### Which of the crystals of space group P6_3mc reaches a wanted density

The question is which of 10 crystals of space group P6_3mc reaches a density of 4.74 g/cm³, within 0.20 g/cm³. I compute the candidates one by one with PBE in VASP 6.6.1. Below, the candidates are listed with their known mean atomic mass.

```
candidate,mean atomic mass (u)
AlB2P3,23.59
TaCuTe2,124.92
SiC,20.05
PrScO,67.29
IrRuSi3,75.51
Ge2Sn,87.99
SiBBr,39.60
ZnO,40.69
TiBrF3,36.95
Zn2CdSe3,80.01
```

Earlier results for crystals of space group P6_3mc show that those with a higher mean atomic mass mostly have a higher density. I used this to choose among the candidates.

Starting with PrScO, I obtain a density of 5.86 g/cm³. The result is too high. I move to a lower mean atomic mass and try ZnO (40.69 u), which gives 5.50 g/cm³. That is too high, so I take a crystal with a lower mean atomic mass next: AlB2P3, with 23.59 u. It gives 2.70 g/cm³. The last two results, joined by a straight line, suggest a mean atomic mass of about 36.05 u. I take TiBrF3 (36.95 u) as the nearest candidate left and get 3.31 g/cm³. To bring the value up, I pick SiBBr, with a higher mean atomic mass (39.60 u), and get 3.66 g/cm³. The search ends here with no match. Judging by what I have computed and by the rule I followed, the mean atomic mass should lie between 39.60 u and 40.69 u. Among the candidates I have not yet tried, none lies there. Of all the crystals I did compute, ZnO came closest, with 5.50 g/cm³.